## Crystals of three elements with a given minimum direct gap

Which of 11 crystals of three elements has a minimum direct gap of 4.0 eV, within 0.2 eV? The minimum direct gap is calculated for one candidate at a time with optB88-vdW in SIESTA 5.4.2. Structural relaxation preceded the calculations and was done with PBE. The candidates, with their known mean atomic mass:

| candidate | mean atomic mass (u) |
|---|---|
| Sc3InN4 (C2/m) | 38.2 |
| Ga4InN5 (R3m) | 46.4 |
| BaGa2As2 (P2_1/c) | 85.3 |
| SiGeO4 (C222_1) | 27.5 |
| ZrSi2O6 (C222) | 27.0 |
| SnPbO3 (cubic perovskite) | 74.8 |
| BaZnF4 (Cmc2_1) | 46.5 |
| Si2GeC3 (P3m1) | 27.5 |
| Si5PbC6 (P3m1) | 35.0 |
| MgCdS2 (P3m1) | 50.2 |
| Si5SnC6 (P3m1) | 27.6 |

Earlier results for crystals of three elements show that those with a higher mean atomic mass mostly have a smaller minimum direct gap, which guides the choice of candidates.

Calculation begins with Sc3InN4, whose minimum direct gap is 1.5 eV.

To raise the result, ZrSi2O6, with a lower mean atomic mass of 27.0 u, is calculated next: 5.2 eV.

The last two results, joined by a straight line, point to a mean atomic mass near 30.6 u. Among those left, Si5SnC6 at 27.6 u is closest, and it gives 2.7 eV.

Since the value is too low, SiGeO4 follows, with its lower mean atomic mass of 27.5 u. The result is 4.1 eV.

This crystal meets the criterion, and the search concludes after four runs.